Here the task is to find which strain along [001] under uniaxial stress gives Ti5V3Si8 (Cmmm) a mean nearest-neighbour distance of 2.539 Å, within 0.001 Å, and PBEsol calculations in Quantum ESPRESSO 7.5 do the work. What we have to work with is a fixed set of settings, namely 0, +1, +2 and +3 %.

First we try 0 %. That gives 2.526 Å.

The value so far is too low, and since stretching a crystal usually moves its atoms apart, the next setting to try is +1 %, which gives 2.533 Å.

The linear estimate from the last two runs is about +1.9 %. We take +2 %, as close as we can get, which gives 2.540 Å.

At +2 % the result is 2.540 Å, close enough to 2.539 Å, and the search ends after three runs.